At what biaxial strain in the (001) plane does the volume per atom of In4Sb2AsP (Cm) come to 30.91 Å³, within 0.05 Å³? This is answered by calculations with PBEsol, carried out in VASP. Within this data set, results can only be looked up at 0, +1, +2 and +3 %.

Starting at +3 %, the calculation gives 31.56 Å³. So far the value is too high. It is known that stretching a crystal usually gives it more volume. This points to +2 % as the next setting, and the run there gives 31.25 Å³. A linear estimate from the last two runs gives about +0.9 %. The next run is therefore at +1 %, the nearest available setting, and the result is 30.94 Å³. That lies close enough to the target of 30.91 Å³, so no further runs are needed.